A search among crystals of space group Cm that contain selenium for a given band gap

The goal is a band gap of 1.18 eV, within 0.08 eV. We test 12 crystals of space group Cm that contain selenium one by one, using HSE06@PBE in GPAW. All geometries had been optimized with r2SCAN before this work. The table lists the mean atomic mass of each candidate, which is already known.

<table>
<tr><th>candidate</th><th>mean atomic mass (u)</th></tr>
<tr><td>Cd6SeS5</td><td>76.14</td></tr>
<tr><td>Mg5PbSe3S3</td><td>55.15</td></tr>
<tr><td>MgZnSe2</td><td>61.91</td></tr>
<tr><td>Mg3Zn4Cd2Se9</td><td>70.56</td></tr>
<tr><td>Cd3HgSe2S2</td><td>94.99</td></tr>
<tr><td>Ge2PbTe2Se</td><td>114.44</td></tr>
<tr><td>Cd2TeSe</td><td>107.85</td></tr>
<tr><td>BeCd5SeS5</td><td>67.53</td></tr>
<tr><td>AlInSe3</td><td>75.74</td></tr>
<tr><td>Bi3SbTe5Se</td><td>146.57</td></tr>
<tr><td>La4SeS3O4</td><td>66.23</td></tr>
<tr><td>ZnCd3HgSe5</td><td>99.81</td></tr>
</table>

Earlier results for crystals of space group Cm that contain selenium show that a higher mean atomic mass mostly goes with a smaller band gap. This guides the choice.

The first candidate is Bi3SbTe5Se. Its band gap comes out at 0.83 eV. Since this is too low, a crystal with a lower mean atomic mass is taken next: Ge2PbTe2Se, with a mean atomic mass of 114.44 u, which gives 0.69 eV. The result for Ge2PbTe2Se moved away from the target, against the rule of thumb. So mean atomic mass is not all that counts. The search goes on. Since the value is too low, we try Cd3HgSe2S2. Its mean atomic mass of 94.99 u is lower. The result is 1.16 eV. This is the crystal sought. In total, three runs were made.